**Search over pressure for a target density of TiCu (P4/nmm)**

For TiCu (P4/nmm), I searched for the pressure that brings the density to 6.68 g/cm³ ± 0.01 g/cm³. All runs used PBE in VASP. Only the settings 0, 1.5, 3 and 6 GPa are open to me for calculations.

At 3 GPa, the first result was 6.54 g/cm³. The last value was too low. Because pressure raises the density, I chose 6 GPa for the next run, and it gave 6.68 g/cm³. The result lies within the tolerance of the target, so no further runs are needed.